Using AM05 in VASP, the biaxial strain in the (001) plane is varied until the volume per atom of Hf2NiPtSi4 (Pm) lies within 0.020 Å³ of 14.304 Å³. The available settings were limited to -1.5, -0.75, 0, +0.75 and +1.5 %.

With the setting at +0.75 %, the first result is 14.557 Å³. So far the result is too high, and because stretching a crystal usually gives it more volume, the search moves to -0.75 %. There the calculation gives 14.379 Å³. Drawing a straight line through the last two results puts the target at about -1.38 %. Of the available settings, -1.5 % is nearest, and it gives 14.295 Å³. That result lies close enough to 14.304 Å³, so no further run is needed.